The question here is which of 9 crystals that contain magnesium reaches a formation energy of −0.6390 eV/atom, give or take 0.0500 eV/atom. We calculated the formation energy one candidate at a time, using TM in VASP.

Here are the mean nearest-neighbour distances of all the candidates, as found in earlier calculations.

```json
[
  {"candidate": "MgS (wurtzite)", "mean nearest-neighbour distance (Å)": 2.44},
  {"candidate": "La2MgTiO6 (R-3)", "mean nearest-neighbour distance (Å)": 2.06},
  {"candidate": "MgZrAlIr (F-43m)", "mean nearest-neighbour distance (Å)": 2.77},
  {"candidate": "MgHgPb2As4 (I-4)", "mean nearest-neighbour distance (Å)": 2.64},
  {"candidate": "MgCuSb (half-Heusler)", "mean nearest-neighbour distance (Å)": 2.66},
  {"candidate": "MgHgSe2 (P-4m2)", "mean nearest-neighbour distance (Å)": 2.60},
  {"candidate": "MgCuP (P4/nmm)", "mean nearest-neighbour distance (Å)": 2.48},
  {"candidate": "MgAuSb (half-Heusler)", "mean nearest-neighbour distance (Å)": 2.79},
  {"candidate": "Mg2GaAgTe4 (I-42m)", "mean nearest-neighbour distance (Å)": 2.68}
]
```

To pick candidates, we used a trend from earlier results for crystals that contain magnesium. There, a larger mean nearest-neighbour distance mostly comes with a higher formation energy. We started with MgCuSb, which gives −0.2572 eV/atom. This is too high, so next we tried a crystal with a smaller mean nearest-neighbour distance: MgHgSe2, whose mean nearest-neighbour distance is 2.60 Å. It gives −0.6744 eV/atom. This crystal fits the target of −0.6390 eV/atom, and the search ends after two runs.